The task is to find the thickness of a hydrogen-capped film with (111) faces at which C (diamond) has a band gap of 3.006 eV, to within 0.020 eV. Each run uses PBE+D2 in Quantum ESPRESSO. Runs can only be done at 4.1, 8.2, 12.3 and 16.4 Å. Nothing in between is available.

Starting at 8.2 Å, the calculation returns 2.803 eV.

With the value too low and no trend from one run, the next calculation at 16.4 Å gives 2.630 eV.

The last step went the wrong way, so the next run is at 4.1 Å, on the other side. It gives 3.000 eV.

The target of 3.006 eV is met within the tolerance, and the search finishes after three runs.

Below, the runs discussed above are listed in the sequence in which they were performed.

```
thickness (Å)  band gap (eV)
8.2                    2.803
16.4                   2.630
4.1                    3.000
```